Which number of layers puts the electron affinity of WSe2 (P6_3/mmc) at 3.877 eV, allowing 0.020 eV either way? Runs with LDA in PySCF provide the answer. The geometries used here were relaxed in advance with PBE+D3(BJ). Runs were possible at a fixed set of values, namely 1, 2, 3 and 4 layers.

A first run at 3 layers returns 3.817 eV.

So far the value is too low. To learn which way to move, we also run at 1 layer. That gives 3.451 eV.

The last step went the wrong way. So the next run is at 4 layers, on the other side. It gives 3.865 eV.

That is within the tolerance, so the search ends here.